For PtSn3S8 (R-3m), the volume per atom should reach 24.4 Å³, within 0.1 Å³. The task is to find the biaxial strain in the (0001) plane at which this happens. Each run is a PBE calculation in Quantum ESPRESSO. We were limited to runs at -0.8, 0, +0.8 and +1.6 %.

The search begins at 0 %. Here the result is 23.7 Å³. So far the result is too low. Since stretching a crystal usually gives it more volume, the next setting should be +1.6 %. The run with +1.6 % gives 24.4 Å³. The target of 24.4 Å³ is met within the tolerance. The search took two runs.